# Volume per atom of KZnF3 (cubic perovskite) as a function of pressure

Goal: find the pressure at which the volume per atom of KZnF3 (cubic perovskite) equals 13.128 Å³ to within 0.080 Å³. Method: PBE+D3(BJ) calculations in SIESTA. Only the following settings can be used in a run: 0, 3, 6 and 12 GPa.

Run 1 is at 0 GPa and gives 13.787 Å³.

At this point the result is too high. It is known that pressure lowers the volume per atom. Applying this, the next setting is 6 GPa, and the run gives 12.899 Å³.

The target is between what 0 GPa and 6 GPa give. The next setting, 3 GPa, lies between them and gives 13.306 Å³.

The target of 13.128 Å³ lies between the results of 3 GPa and 6 GPa. These two settings are neighbours, so there is nothing left to try between them, and neither result is within the tolerance. The closer result belongs to 3 GPa, at 13.306 Å³. By linear interpolation, the target would be reached at about 4.3 GPa.